We want a crystal with a Debye temperature of 613 K, to within 5 K, from a list of 11 crystals that contain nickel. The calculations, with PBE in VASP 6.6.1, go one candidate at a time.

The following table shows the mean atomic mass of each candidate, a property available before the search begins.

\begin{tabular}{lr}
\hline
candidate & mean atomic mass (u) \\
\hline
Ni2PtTeO6 (R3) & 53.6 \\
AlNiCu (Imm2) & 49.7 \\
Ni2AuIr (Pmmm) & 126.6 \\
FeNiPtMo (P4mm) & 101.4 \\
Mn2NiPt (I4/mmm) & 90.9 \\
NiAg2Pd (Pmmm) & 95.2 \\
LiGa2Ni (Heusler) & 51.3 \\
NiPdGe (Amm2) & 79.2 \\
BeNi (CsCl type) & 33.9 \\
NbNiSi (P4\_2/mmc) & 59.9 \\
LaAl3Ni (I4mm) & 55.7 \\
\hline
\end{tabular}

The choice of candidates is guided by what earlier results show for crystals that contain nickel: a higher mean atomic mass usually comes with a lower Debye temperature.

Starting with NbNiSi, we find a Debye temperature of 333 K. Too low, so we move to a lower mean atomic mass. The choice is BeNi, whose mean atomic mass is 33.9 u, and its result is 611 K. With 611 K, BeNi meets the target of 613 K. The search took two runs.